The question is which pressure gives Sc3In2N5 (Immm) a volume per atom of 11.51 Å³, within 0.05 Å³. It is answered by calculations with PET-OMat-S, carried out in UPET. Calculations are available only at the following settings: 0, 5, 10 and 20 GPa.

Starting at 0 GPa, the result is 12.14 Å³. It is known that pressure lowers the volume per atom. With the current value too high, the next run therefore uses 10 GPa and returns 11.54 Å³. This value is acceptable, being within the tolerance, and the search concludes with two runs in all.